This search looks for the strain along [0001] under uniaxial stress that gives CoPtO2 (R-3m) a density of states near the Fermi level of 0.11 states/eV per atom, within 0.01 states/eV per atom. All runs use r2SCAN in VASP. Only a fixed set of settings is available for runs, namely -1.5, 0, +1.5 and +3 %.

The first result, at 0 %, is 0.13 states/eV per atom.

The value is too high, but one run does not show the direction. We try +1.5 % next and get 0.17 states/eV per atom.

Wrong direction. We go to the other side instead, at −1.5 %, and get 0.11 states/eV per atom.

This is close enough to the target of 0.11 states/eV per atom, which ends the search after three runs.